### Setting the lattice parameter a of Ba2CaMoO6 (Fm-3m) by varying the share of Ba replaced by Sr

We determine the share of Ba replaced by Sr at which Ba2CaMoO6 (Fm-3m) has a lattice parameter a of 8.454 Å. The tolerance is 0.007 Å. Calculations use PBE as implemented in VASP. Calculations are available only at 0, 25, 50, 75 and 100 %.

We start at 100 %. This gives 8.325 Å.

The first run used a setting at one end of the range and gave a value that is too low. Only settings on one side remain. The next run therefore uses 75 %, which gives 8.357 Å.

The direction is correct and the distance is not yet sufficient. A run at 50 % returns 8.392 Å.

The last two runs define a straight line. This line meets the target at about 6 %. We use 0 %, the nearest available setting, and obtain 8.456 Å.

It matches 8.454 Å within the tolerance. The search ends after four runs.